### Selecting point defects in crystals that contain hafnium by change in volume per atom

Which of 12 point defects in crystals that contain hafnium has a change in volume per atom of −2.107 %, within 0.200 %? The change in volume per atom is calculated with PBE+D3(BJ) in VASP 6.6.1, one candidate at a time.

Values of distance to the site's neighbours from earlier calculations are available for all candidates and are shown in the following table.

| candidate | crystal structure | defect | mean distance to neighbours (Å) |
|---|---|---|---|
| HfNbS4 | P-3m1 | 25% N | 2.068 |
| HfTeSe | P3m1 | Cl-doped, cell of 27 atoms | 2.676 |
| Zr2HfSe6 | P-3m1 | Sc-doped, cell of 36 atoms | 2.678 |
| Hf2TeSe3 | P3m1 | As-doped, cell of 24 atoms | 2.644 |
| ZrHf2SnS8 | P2/m | Bi-doped, cell of 24 atoms | 2.695 |
| HfSn2S6 | C2/m | P-doped, cell of 27 atoms | 2.594 |
| Hf5Se8S2 | P3m1 | 4.17% Sb | 2.882 |
| ZrHfSe2S2 | Pm | Sb-doped, cell of 24 atoms | 2.914 |
| Hf3Se2S4 | P-3m1 | As-doped, cell of 36 atoms | 2.714 |
| ZrHf3Se4S4 | P3m1 | P-doped, cell of 36 atoms | 2.523 |
| ZrHfTeS3 | P3m1 | Nb-doped, cell of 24 atoms | 2.509 |
| HfSnSe3S | P3m1 | Te-doped, cell of 24 atoms | 2.871 |

Earlier results show a trend for point defects in crystals that contain hafnium. Those whose distance to the site's neighbours is larger mostly have a larger change in volume per atom, and this guides the selection.

The search begins with Te-doped HfSnSe3S, which gives 3.256 %. Too high. Next is P-doped HfSn2S6, whose distance to the site's neighbours is smaller at 2.594 Å. Result: −2.115 %. This crystal fits the requirement within the tolerance, which completes the search after two runs.